Among 15 crystals that contain phosphorus, one with a maximum zone-centre phonon frequency without LO shift of 1051.5 cm⁻¹, within 30.0 cm⁻¹, was sought. Candidates were calculated one after another with PBEsol in the unnamed plane-wave code.

Values of volume per atom for all candidates were available from earlier calculations and are tabulated below.

| candidate | structure | volume per atom (Å³) |
|---|---|---|
| Ga2InAsP2 | Imm2 | 22.5 |
| GaPO4 | I-4 | 15.0 |
| HfP | P6_3/mmc | 17.5 |
| Ga5SbAs2P2 | Imm2 | 22.7 |
| GaInAsP | Pmm2 | 24.0 |
| Ca3Ag3Sb2P | P-6 | 22.2 |
| NaPN2 | I-42d | 10.8 |
| Ga5AsP4 | Imm2 | 20.6 |
| Al3Ga2InP6 | Pm | 21.1 |
| Al3Sb2P | Imm2 | 25.9 |
| YAg2P2 | I4/mmm | 17.9 |
| Al5AsP4 | Imm2 | 20.9 |
| SiBPN4 | R3 | 11.8 |
| Al3InP4 | Pmm2 | 21.6 |
| In4SbAs2P | Cm | 29.0 |

Earlier results for crystals that contain phosphorus showed that those with a larger volume per atom mostly had a lower maximum zone-centre phonon frequency without LO shift. This trend guided the choice of candidates.

First, Ga5SbAs2P2 was calculated. Its maximum zone-centre phonon frequency without LO shift came out as 346.1 cm⁻¹. The result lay below the target. The next candidate, SiBPN4, had a smaller volume per atom (11.8 Å³) and gave 1366.1 cm⁻¹. A linear estimate from the last two results placed the target near a volume per atom of 15.2 Å³. The closest candidate left was GaPO4, at 15.0 Å³, which gave 1036.5 cm⁻¹. This was the crystal sought, and the search for 1051.5 cm⁻¹ ended after three runs.